Selection from crystals of space group Fm-3m by band gap

Among 11 crystals of space group Fm-3m, a crystal with a band gap of 3.040 eV within 0.200 eV is sought. The candidates are calculated one after another with AM05 in Quantum ESPRESSO 7.5. The calculations were carried out on structures that had already been relaxed with r2SCAN.

The mean atomic mass is already known for each candidate and is listed in the following table.

```
candidate   mean atomic mass (u)
ZrHfPb2O6                  78.01
HfTaIr6                   189.09
La2ScAlO6                  44.58
La2ScGaO6                  48.85
La2ScTiO6                  46.66
Cs2SnPbCl6                 80.44
Cs3Bi                     151.93
Sr2TiFeO6                  37.49
Na3GaF6                    25.27
Na3ScF6                    22.79
KYSn2O6                    46.14
```

The choice of candidates was guided by earlier results for crystals of space group Fm-3m, according to which those with a higher mean atomic mass mostly show a smaller band gap.

A value of 5.866 eV is found for the first candidate, Na3ScF6. To lower the result, a crystal with a higher mean atomic mass is selected: Cs2SnPbCl6 (80.44 u). Its calculation yields 1.363 eV. The last two results, joined by a straight line, indicate a mean atomic mass of approximately 58.97 u. The candidate closest to this, La2ScGaO6 (48.85 u), gives 3.037 eV. The target of 3.040 eV is reached within the tolerance, and the search was completed after three runs with this crystal.